This search looks for the strain along [111] under uniaxial stress at which the density of CdSe (rock salt) comes to 6.88 g/cm³, within 0.01 g/cm³, using SCAN in VASP 6.6.1. We can run calculations only at 0, +1.2, +2.4 and +3.6 %.

The first run, at 0 %, gives 6.92 g/cm³. Because stretching a crystal usually lowers its density, a result that is too high points to +2.4 % as the next setting. That run gives 6.85 g/cm³. A straight line through the two latest results meets the target near +1.4 %, so the next run uses +1.2 % and returns 6.88 g/cm³. With the result inside the tolerance around the target of 6.88 g/cm³, the search finishes after three runs.

The table below lists all runs described above in the order in which they were made.

| strain (%) | density (g/cm³) |
|---|---|
| 0 | 6.92 |
| 2.4 | 6.85 |
| 1.2 | 6.88 |